### Searching over the biaxial strain in the (001) plane for a chosen band gap of PbS (rock salt)

At what biaxial strain in the (001) plane does PbS (rock salt) get a band gap of 0.515 eV, within 0.008 eV? Calculations with PBE in Quantum ESPRESSO answer that. Settings other than -1.5, -0.75, 0, +0.75 and +1.5 % could not be run, so only those values are covered.

I began at 0 % and got 0.499 eV. That is too low, and one run doesn't show which way to go, so the second run is at +1.5 %. It gives 0.571 eV. The runs at 0 % and +1.5 % fall on either side of the target. Going to +0.75 %, between the two, gives 0.538 eV. The search ends without a match. Results for 0 % and +0.75 % bracket 0.515 eV, yet both miss the tolerance. Of the two, 0 % is closer (0.499 eV). A linear estimate puts the target at about +0.31 %.